Here 13 crystals of two elements are screened for a mean nearest-neighbour distance of 2.187 Å, with a tolerance of 0.040 Å, by calculating one candidate after the other with SevenNet-0 in SevenNet 0.13.0.

Below are the candidates together with their mean atomic mass, which is known already.

| candidate | mean atomic mass (u) |
|---|---|
| AlF3 (ReO3 type) | 20.99 |
| MgZr3 (Pm-3n) | 74.49 |
| TiPd2 (I4/mmm) | 86.90 |
| Li3As (Fm-3m) | 23.94 |
| In2O3 (P-3m1) | 55.53 |
| Si5C7 (Cm) | 18.71 |
| VB2 (P6/mmm) | 24.19 |
| Si9Ge (R3m) | 32.54 |
| GeSn (P3m1) | 95.67 |
| TiTa (Cmmm) | 114.41 |
| AlCu3 (Fm-3m) | 54.41 |
| Cu2O (Fd-3m) | 47.70 |
| Ta5P6 (P6_3/mcm) | 99.14 |

In earlier results for crystals of two elements, those with a higher mean atomic mass have mostly had a larger mean nearest-neighbour distance as well, and this guides the choice here.

Starting with Ta5P6, the calculation gives 2.480 Å. As the result lies above the target, the search continues with MgZr3, where the mean atomic mass is lower at 74.49 u, and obtains 2.915 Å. This is a step away from the target for MgZr3, which the rule of thumb did not predict, so the mean atomic mass is not the whole story. The search continues with the remaining candidates. Being too high, this calls for a candidate with a mean atomic mass that is lower. Si5C7, at 18.71 u, gives 1.719 Å. The last two results, joined by a straight line, suggest a mean atomic mass of about 40.54 u. That makes Cu2O the next choice, with 47.70 u, and it returns 1.827 Å. That is too low, so the next candidate should have a mean atomic mass that is higher: In2O3, with 55.53 u. It gives 2.176 Å. This is the crystal we were looking for, so the search stops here.